**On the biaxial strain in the (0001) plane required for a specified strain normal to the plane in C (P6_3/mmc)**

At which biaxial strain in the (0001) plane does the strain normal to the plane of C (P6_3/mmc) come to 0.118 %, within a tolerance of 0.020 %? Calculations with GFN1-xTB, carried out in tblite 0.8.0, are used to answer this. Runs were possible at -1, -0.5, +0.5 and +1 % only, and the discussion below is confined to these settings.

As a starting point, the calculation at +1 % gives -0.137 %. At +0.5 %, the calculation gives -0.057 %. This setting was selected because the preceding value was too low and because a crystal that is stretched in a plane usually gets thinner across it. A straight line through the last two results reaches the target at about -0.59 %. The nearest available setting is -0.5 %, which gives 0.123 %. With this result, the target of 0.118 % is met within the tolerance, and the search concludes after three runs.